**Setting the volume per atom of ZrCl3 (P6_3/mcm) by varying the biaxial strain in the (0001) plane**

The aim here is to find the biaxial strain in the (0001) plane at which the volume per atom of ZrCl3 (P6_3/mcm) comes to 25.977 Å³, within 0.080 Å³. Each step is an r2SCAN+D3(BJ) calculation run in VASP. Calculations are available only at -0.8, 0, +0.8 and +1.6 %, so the answer has to be one of these settings.

A first calculation at +0.8 % yields 26.559 Å³. At present the result is too high. We know that stretching a crystal usually gives it more volume, and this points towards -0.8 %. That setting gives 25.760 Å³. Fitting a straight line to the last two runs puts the target at about -0.37 %. We take 0 %, as close as we can get, and find 26.184 Å³. So the search ends without a match. Between -0.8 % and 0 % the result passes through 25.977 Å³, but neither setting lands within the tolerance. The nearer is 0 % (26.184 Å³). Interpolating linearly, the target would be met at about -0.39 %.